### Target minimum direct gap for Mg3H4O5 (P-3m1): search over strain along [1-100] under uniaxial stress

For Mg3H4O5 (P-3m1), the strain along [1-100] under uniaxial stress giving a minimum direct gap of 3.854 eV within 0.006 eV is located by calculations with PBEsol+D3 in SIESTA. The geometries used here had been relaxed with PBE+D3(BJ). Calculations are available only at the following settings: 0, +0.8, +1.6 and +2.4 %.

Run 1 is made at 0 % and gives 3.985 eV. The first run used the extreme setting at one end of the available range, and its value was already too high. Only settings on one side of it could therefore bring the value down, and the next run used +1.6 %, which gave 3.900 eV. A linear estimate based on the last two runs points to about +2.47 %, and the nearest available setting, +2.4 %, yields 3.856 eV. The deviation from the target is within the tolerance. The search therefore ends.